### Which of the crystals of space group P3m1 that contain sulfur has the wanted effective hole mass

Here we search 13 crystals of space group P3m1 that contain sulfur for an effective hole mass of 0.41 mₑ, allowing 0.02 mₑ. The calculations use PBEsol in VASP and treat one candidate at a time. Earlier calculations provide the minimum direct gap of every candidate, which we collect here.

\begin{tabular}{lr}
\hline
candidate & minimum direct gap (eV) \\
\hline
Mg3HgTe3S & 0.59 \\
Mg2Zn3CdS6 & 1.74 \\
Mg3CdSeS3 & 2.06 \\
Be3Cd3SeS5 & 1.61 \\
ZnCd5Se4S2 & 0.58 \\
HgPb2S3 & 0.43 \\
Mg7CdTe2S6 & 0.70 \\
YAgS2 & 2.06 \\
Zn8SeS7 & 1.57 \\
Zn6Te2Se3S & 0.37 \\
ZnHgPbS3 & 0.71 \\
Zn2Cd2Te2SeS & 0.60 \\
Zn2Be2Te2SeS & 1.00 \\
\hline
\end{tabular}

To choose among the candidates, we use a trend seen in earlier results for crystals of space group P3m1 that contain sulfur: those with a larger minimum direct gap mostly show a larger effective hole mass.

1. We start the search with Zn2Be2Te2SeS and obtain 0.30 mₑ.
2. The result is below the target. We therefore choose a candidate with a larger minimum direct gap, namely Zn8SeS7 at 1.57 eV, and obtain 0.42 mₑ.

With this, the target of 0.41 mₑ is met, and the search among the crystals ends.